We look for the biaxial strain in the (001) plane at which BaCl2 (Pnma) has a minimum direct gap of 8.11 eV, within 0.03 eV, and run GLLB-SC calculations in GPAW to find it. A relaxation with PBEsol provides the crystal structures for these calculations. The workflow accepts only -3.6, -2.4, -1.2 and 0 % as settings, so the answer has to come from this list.

At 0 %, the first calculation yields 8.66 eV.
Our first run sits at an extreme setting, and its value comes out too high. Only settings on one side remain, so we try -2.4 % next, which gives 8.31 eV.
Fitting a straight line to the last two runs puts the target near -3.8 %. We take -3.6 %, the closest setting, which yields 8.13 eV.
This meets the target of 8.11 eV within the tolerance, which ends the search after three runs.